Matching a target maximum zone-centre phonon frequency without LO shift within a set of crystals of two elements

Which of 15 crystals of two elements has a maximum zone-centre phonon frequency without LO shift of 48.8 cm⁻¹ (tolerance 10.0 cm⁻¹)? Candidates are evaluated sequentially with SevenNet-0 in SevenNet.

For each candidate, the mean nearest-neighbour distance is available from earlier calculations and is given in the table below.

```
candidate     structure  mean nearest-neighbour distance (Å)
InSb          CsCl type                               3.2818
Nb2Au3           I4/mmm                               2.9196
Hf2Co      antifluorite                               2.6796
GeSn        zinc blende                               2.6910
TiCo          CsCl type                               2.5795
Ta2W               Fmmm                               2.8073
LaY                P3m1                               3.6175
ZnTe           wurtzite                               2.6772
TiCu               C2/m                               2.4848
SiSn               P3m1                               2.5606
ReW7               C2/m                               2.7341
TaW6               C2/m                               2.7285
Al2Co5             R-3m                               2.4296
Si5Ge             I-4m2                               2.3761
TaMo7            P4/mmm                               2.7508
```

The selection is guided by earlier results for crystals of two elements: in these, the maximum zone-centre phonon frequency without LO shift mostly falls as the mean nearest-neighbour distance rises.

Initial candidate: GeSn, with 185.5 cm⁻¹.

The next candidate, Nb2Au3, has a larger mean nearest-neighbour distance of 2.9196 Å, chosen because the last result was too high. Its result is 220.1 cm⁻¹.

Nb2Au3 departs from the assumed trend, so factors other than mean nearest-neighbour distance also contribute. The search continues. Since the result is too high, the next candidate has a larger mean nearest-neighbour distance. InSb, with 3.2818 Å, gives 49.7 cm⁻¹.

With this result, the crystal matching the target of 48.8 cm⁻¹ is found.